# Searching among crystals of space group P-6m2 that contain selenium for a wanted elastic constant C11

Our question: among 11 crystals of space group P-6m2 that contain selenium, which one has an elastic constant C11 of 152 GPa, to within 4 GPa? Each candidate is calculated separately with rVV10 in the unnamed code. Here is the formation energy for each candidate, as found in earlier calculations.

| candidate | formation energy (eV/atom) |
|---|---|
| NbSbSe4 | −0.3226 |
| TiMo3Se8 | −0.6746 |
| MoTeSe | −0.3588 |
| WMoSe4 | −0.5269 |
| WMo3Se8 | −0.5604 |
| NbWSe4 | −0.6170 |
| GaTlSeS | −0.3533 |
| WMoTe2Se2 | −0.2887 |
| NbW3Se8 | −0.5353 |
| ReSeS | −0.1823 |
| NbFeTe2Se2 | −0.2169 |

A useful pattern from earlier results: among crystals of space group P-6m2 that contain selenium, a higher formation energy mostly comes with a lower elastic constant C11. We will use this as a guide.

The first candidate is ReSeS, and its elastic constant C11 comes out as 42 GPa. The result is below the target. Following the rule of thumb, we move to a lower formation energy and choose NbWSe4 (−0.6170 eV/atom), which gives 151 GPa. This lies within the tolerance, so the search ends with this crystal.